Among 8 films with (10-10) faces, which has an ionisation energy of 6.55 eV, within 0.07 eV? To find out, we calculated the ionisation energy of one candidate at a time with RPBE in SIESTA 5.4.2. Before these calculations, the structures were relaxed with a different method, PBE.

Earlier calculations give the band gap of every candidate. These values are collected in the table below.

```
candidate             crystal structure    film  band gap (eV)
MgCdSe2(10-10)                   P6_3mc  11.2 Å           1.39
InN(10-10)                     wurtzite  12.4 Å           0.35
Mg3Cd3Te2SeS3(10-10)               P31m  19.5 Å           1.76
Ca2PbF6(10-10)                    P-3m1   7.0 Å           4.80
GaAs(10-10)                    wurtzite  10.6 Å           1.08
TlBiTe2(10-10)                     R-3m   6.6 Å           0.15
BP(10-10)                      wurtzite   8.3 Å           0.81
BN(10-10)                      wurtzite  13.3 Å           3.89
```

The choice is guided by earlier results for films with (10-10) faces: those with a larger band gap mostly also have a higher ionisation energy.

Starting with BN(10-10), we obtain an ionisation energy of 6.37 eV. The result falls short of the target, which points to a crystal with a larger band gap. For Ca2PbF6(10-10), with 4.80 eV, the value is 6.57 eV. This crystal satisfies the target of 6.55 eV, which ends the search.